### Which pressure gives TiCoAs (half-Heusler) the mean nearest-neighbour distance we want?

I want the mean nearest-neighbour distance of TiCoAs (half-Heusler) to come to 2.3882 Å, within 0.0020 Å, and I search for the pressure that achieves this with PBEsol calculations in VASP 6.6.1. You can choose among 0, 2.5, 5 and 10 GPa, since these are the settings at which runs can be done.

I begin with 0 GPa, which yields 2.3979 Å.

With the value too high, I look at what we know: pressure usually brings the atoms closer together. This points me to 2.5 GPa, and that run gives 2.3874 Å. The result lies within the tolerance, so I am done after two runs.